### A search of crystals with the fluorite structure for a specified lattice parameter a

From 10 crystals with the fluorite structure, a crystal is to be identified whose lattice parameter a is 6.8766 Å, within 0.0700 Å. The lattice parameter a is obtained one candidate at a time from r2SCAN calculations in VASP. The mean atomic mass is known for every candidate and is given in the following table.

```
candidate	mean atomic mass (u)
NiSi2	38
SrF2	42
MgF2	21
ZrSe2	83
SnO2	50
MnAl2	36
IrO2	75
BiO2	80
NbAl2	49
GeSn2	103
```

Earlier results for crystals with the fluorite structure show that those with a higher mean atomic mass mostly have a larger lattice parameter a. This guides the choice of candidates.

1. For SnO2, the first candidate, the calculation gives 5.0754 Å.
2. Since the value is too low, a candidate with a higher mean atomic mass is chosen, namely GeSn2 (103 u). The calculation gives 6.9180 Å.

GeSn2 meets the target with 6.9180 Å, after two runs in total.